We seek the pressure for which the calculated band gap of MnBr2 (C2/m) equals 1.173 eV within 0.020 eV. All runs use rev-vdW-DF2 in VASP 6.6.1. Calculations are available only at the following settings: 0, 1.5, 3 and 4.5 GPa.

We begin at 0 GPa, which yields 1.490 eV. An extreme setting was used first, and the value it produced is above the target. Because no setting lies further out, the search proceeds inward to 1.5 GPa, which gives 1.373 eV. A straight line through the last two runs reaches the target at about 4.1 GPa. The nearest available setting is 4.5 GPa, which gives 1.177 eV. This agrees with the target of 1.173 eV to within the tolerance, which ends the search after three runs.

The table that follows summarizes every run above, ordered as performed.

| pressure (GPa) | band gap (eV) |
|---|---|
| 0 | 1.490 |
| 1.5 | 1.373 |
| 4.5 | 1.177 |